We look for a crystal among 13 crystals of three elements with a minimum direct gap of 1.4 eV, to within 0.1 eV. Each candidate is calculated separately, using PBE in SIESTA 5.4.2.

The following table gives the formation energy for each candidate, as obtained in earlier calculations.

| candidate | structure | formation energy (eV/atom) |
|---|---|---|
| ScTaO4 | P2_1/c | -3.329 |
| Zn3HgS4 | P3m1 | -0.773 |
| Ge5SnN8 | F-43m | 0.021 |
| Al3InN4 | Pm-3m | -0.741 |
| LiNbO3 | P4/mbm | -2.541 |
| HfSnO4 | P2_1/c | -2.487 |
| YGaN2 | Pmc2_1 | -1.068 |
| LaAlO3 | P3m1 | -2.742 |
| Li2Si2O5 | Ccc2 | -2.606 |
| Al4SbAs3 | R3m | -0.400 |
| LaScF6 | P2/m | -4.002 |
| Al3In5O12 | P1 | -2.030 |
| Rb2PtF6 | P-3m1 | -2.264 |

Earlier results for crystals of three elements show that those with a higher formation energy mostly have a smaller minimum direct gap. This guides which candidate to try next.

The search begins with LiNbO3, whose minimum direct gap is 2.0 eV.

The target lies below this result, so the search continues with Rb2PtF6, which has a higher formation energy of -2.264 eV/atom. It yields 2.5 eV.

With Rb2PtF6, the value moved away from the target instead of toward it. The formation energy alone does not decide the outcome, and we continue. Since the value is too high, we pick YGaN2, whose formation energy is higher at -1.068 eV/atom. The calculation gives 1.4 eV.

Since this matches 1.4 eV within the tolerance, the search ends with this crystal.